The aim is to find the biaxial strain in the (0001) plane at which TaVN2 (P-6m2) has a strain normal to the plane of 0.481 %, to within 0.070 %. I use PBEsol in Quantum ESPRESSO. The settings I can compute are limited to -2, -1, +1 and +2 %.

I start at −1 % and obtain 0.350 %. So far the result is too low. Because a crystal that is stretched in a plane usually gets thinner across it, the next run used −2 %. It gives 0.715 %. I found no setting that works. The target of 0.481 % lies between the results for −2 % and −1 %, which are neighbours in the list, yet both miss the tolerance. Closest: −1 %, with 0.350 %. Linear interpolation puts the target near −1.4 %.